## Finding among crystals of space group R3m a crystal with a target minimum direct gap

Out of 12 crystals of space group R3m, the aim was to find one with a minimum direct gap of 2.82 eV, allowing 0.08 eV. Candidates were calculated one after another with HSEsol in VASP. Before these calculations, the crystal structures had been relaxed with PBE. We already had the mean atomic mass for all candidates, as shown in the table.

```
candidate  mean atomic mass (u)
GaAlAs2                   61.64
Si3Ge7                    59.27
CuAgBr2                   82.81
ScInN2                    46.95
Al2Ga3Sb5                 87.19
Al5As3P2                  42.16
MgZnO2                    30.42
VTlC2                     69.84
Al5AsP4                   33.37
LaCuNCl                   62.98
VAlC2                     25.49
TiGe2SnO6                 40.78
```

For crystals of space group R3m, earlier results indicated that a higher mean atomic mass mostly went with a smaller minimum direct gap. We used this to choose among the candidates.

1. The first candidate was GaAlAs2, whose minimum direct gap came out as 1.40 eV.
2. The last value fell short of the target, so MgZnO2, with its lower mean atomic mass of 30.42 u, was calculated next, giving 3.17 eV.
3. According to a straight line through the two latest points, the target corresponded to a mean atomic mass near 36.59 u. We chose Al5AsP4, whose mean atomic mass of 33.37 u came closest, and obtained 3.04 eV.
4. The last value exceeded the target, so TiGe2SnO6, with its higher mean atomic mass of 40.78 u, was calculated next, giving 2.94 eV.
5. Treating the last two results as lying on a straight line suggested a mean atomic mass of about 49.67 u, so ScInN2, with 46.95 u, was calculated next, yielding 2.16 eV.
6. Drawing a straight line through the last two results, we estimated that the target lay at a mean atomic mass of about 41.73 u. The closest remaining candidate was Al5As3P2 (42.16 u), which gave 2.78 eV.

The calculation for Al5As3P2 gave 2.78 eV, which was within the tolerance, so the search ended there.